Question: which of 11 crystals of four elements reaches a minimum optical phonon frequency of 42 cm⁻¹, within 2 cm⁻¹? Candidates are taken one by one and calculated with PET-OMat-S in UPET. The table below collects the bulk modulus for every candidate, as found in earlier calculations.

```
candidate           bulk modulus (GPa)
ZrTiPb2O6 (P4mm)                 79.93
Pt3RuSiGe3 (Pm)                 159.53
CsLu2AsC (P4mm)                  29.16
ZrTaSiGe (Pmn2_1)               101.66
FeNiPdPt (R3m)                  184.47
Sc3GaInN5 (Cm)                  183.22
Ga2FeMoGe2 (P-4m2)              111.65
BaNi2AsP (I4mm)                  67.99
YGaIn3N5 (R3m)                  119.77
Li2ScTiRh4 (R-3m)               132.38
WGe3Pb3O12 (R3)                  26.64
```

In previous results for crystals of four elements, the minimum optical phonon frequency is mostly higher when the bulk modulus is higher. That trend guides which candidate to try.

1. For BaNi2AsP, the first candidate, the result is 48 cm⁻¹.
2. Too high, so a lower bulk modulus is wanted next. CsLu2AsC, with 29.16 GPa, gives 43 cm⁻¹.

So this crystal meets the target 42 cm⁻¹, and no further candidates need to be checked.